The question was which of these 13 crystals of space group R3 has a minimum direct gap of 2.522 eV, give or take 0.100 eV. I ran the candidates one by one with r2SCAN in GPAW. The structures were relaxed with PBEsol before these calculations.

Here are the candidates with their known mean atomic masses:

```json
[
  {"candidate": "Ga5InSb6", "mean atomic mass (u)": 99.5},
  {"candidate": "Nb2SnO6", "mean atomic mass (u)": 44.5},
  {"candidate": "LuAlGa2O6", "mean atomic mass (u)": 43.7},
  {"candidate": "Li2NbBiO6", "mean atomic mass (u)": 41.2},
  {"candidate": "AlGa2InO6", "mean atomic mass (u)": 37.7},
  {"candidate": "Nb2PbO6", "mean atomic mass (u)": 54.3},
  {"candidate": "ScAlGa2O6", "mean atomic mass (u)": 30.7},
  {"candidate": "Ga5InN6", "mean atomic mass (u)": 45.6},
  {"candidate": "AlGaIn2O6", "mean atomic mass (u)": 42.2},
  {"candidate": "Al5GaN6", "mean atomic mass (u)": 24.1},
  {"candidate": "Ga5InAs6", "mean atomic mass (u)": 76.1},
  {"candidate": "Ga5InP6", "mean atomic mass (u)": 54.1},
  {"candidate": "Al2Ga5BiO12", "mean atomic mass (u)": 40.2}
]
```

Earlier results for crystals of space group R3 show that those with a higher mean atomic mass mostly have a smaller minimum direct gap. I used that to pick the next candidate.

Ga5InN6 came first, with a result of 1.904 eV. The result was below the target. So I went to a lower mean atomic mass and chose AlGa2InO6 (37.7 u). That gave 3.550 eV. Drawing a straight line through the last two points gives a mean atomic mass of roughly 42.6 u. AlGaIn2O6, at 42.2 u, is the nearest one left. It gave 3.004 eV. The value was too high, so the next candidate needed a higher mean atomic mass. Nb2SnO6 has 44.5 u. Its result was 2.497 eV. That matches 2.522 eV within the tolerance. This is the one. It took four runs.